**Screening point defects in crystals that contain arsenic for a target change in volume per atom**

Target: a change in volume per atom of 0.790 %, within 0.100 %, among 12 point defects in crystals that contain arsenic. Candidates are run one by one with PET-OMat-S in UPET. The distance to the site's neighbours of each candidate, known from earlier calculations:

```
candidate     crystal structure                                                             defect  mean distance to neighbours (Å)
CaMnBiAs                 I4/mmm  Ni-doped, +3% biaxial strain in the (001) plane, cell of 40 atoms                             2.46
LiCoAs                   P4/nmm                                                             25% Ga                             2.68
Al2GaAsP2                 I-4m2                                                             10% Pb                             2.68
Ga2AsP                       Cm                                                             25% Si                             2.40
NbAs2                      C2/m                                                           12.5% Si                             2.67
Mn3CuAs2                   P4mm                                                              25% P                             2.48
Al3Ga2InAs6                  Pm                                         Zn-doped, cell of 24 atoms                             2.49
GaAlAs2                     R3m                                         Be-doped, cell of 28 atoms                             2.30
FeNiAs4                    R-3m                                         Si-doped, cell of 24 atoms                             2.45
Ga8In2Sb5As5                 Cm                                         Al-doped, cell of 40 atoms                             2.64
Ga6SbAs5                   P31m                                         Si-doped, cell of 36 atoms                             2.44
AlGa3Bi2As2                  Pm                                                           16.7% Si                             2.63
```

The choice is guided by earlier results for point defects in crystals that contain arsenic: where the distance to the site's neighbours is larger, the change in volume per atom is mostly larger as well.

The search starts with Al-doped Ga8In2Sb5As5, which gives 0.023 %.

That is too low, so a crystal with a larger distance to the site's neighbours is next: LiCoAs with 25% Ga, at 2.68 Å. It gives 0.828 %.

This is the crystal that was sought, and the search ends.